For Al2NiRu (P4/mmm), the biaxial strain in the (110) plane is sought at which the in-plane stress amounts to 3.97 GPa, with a tolerance of 0.80 GPa. Calculations with PET-MAD-S 1.6 in UPET serve to find it. The settings open to calculation are restricted to -2, -1, +1 and +2 %.

The first run, at −2 %, gives −8.81 GPa.

Because the current result is too low and more stretching needs more tensile stress, the search proceeds to +1 %. The value found there is 3.71 GPa.

Since this falls within the tolerance, the search is complete, two runs having been made.